# The biaxial strain in the (0001) plane needed for a given density of BaSb2O6 (P-31m)

At which biaxial strain in the (0001) plane does the density of BaSb2O6 (P-31m) reach 5.42 g/cm³, within 0.01 g/cm³? Calculations with PBE in VASP 6.6.1 answer the question. Calculations are available only at -1.2, 0, +1.2 and +2.4 %.

A first run at 0 % yields 5.36 g/cm³.

So far the value is too low. It is known that stretching a crystal usually lowers its density, and this points to -1.2 % as the next setting. The calculation there gives 5.43 g/cm³.

The result is within the tolerance, and with that the search is complete after two runs.

By interpolation between the runs, the setting for exactly 5.42 g/cm³ is about -1.03 %.